How to screen crystals with the Heusler structure for a target product of resistivity and mean free path

Here we look for a crystal with a product of resistivity and mean free path of 11.844 ×10⁻¹⁶ Ω m², within 0.500 ×10⁻¹⁶ Ω m², among 13 crystals with the Heusler structure. One candidate at a time is calculated with PBEsol using GPAW. Earlier calculations give the volume per atom of each candidate, listed in the table below.

```
candidate  volume per atom (Å³)
LiAg2Sn                    17.6
Al2PtIr                    13.9
Li2MgIn                    18.3
LiIn2Ru                    16.5
LiY2Al                     23.6
Li2MgPb                    19.1
Al2CoIr                    12.5
LiIn2Ir                    16.7
Ca2LiAl                    26.7
ScInAg2                    18.5
TiNbRu2                    14.8
ZrAlCu2                    14.7
Mg2AgAu                    17.4
```

What do earlier results for crystals with the Heusler structure tell us? Mostly, a larger volume per atom goes together with a larger product of resistivity and mean free path, and we will let this guide the choice.

To start, we calculate Al2PtIr and obtain 7.901 ×10⁻¹⁶ Ω m².

That falls short, so the next candidate is LiIn2Ir, with a larger volume per atom of 16.7 Å³. Its result is 9.639 ×10⁻¹⁶ Ω m².

A straight line through the last two results puts the target at a volume per atom of about 20.3 Å³. Among the crystals left, Li2MgPb comes nearest (19.1 Å³), and it gives 17.934 ×10⁻¹⁶ Ω m².

Next, we draw a straight line through the last two results. It meets the target near a volume per atom of 17.3 Å³, so we take Mg2AgAu, the closest remaining candidate at 17.4 Å³, and get 9.499 ×10⁻¹⁶ Ω m².

From the last two results, a linear estimate points to a volume per atom of roughly 17.9 Å³. We try LiAg2Sn, whose volume per atom of 17.6 Å³ is nearest, and obtain 11.873 ×10⁻¹⁶ Ω m².

That value is close enough to the target of 11.844 ×10⁻¹⁶ Ω m², and this crystal is the one the search was after. It took five runs.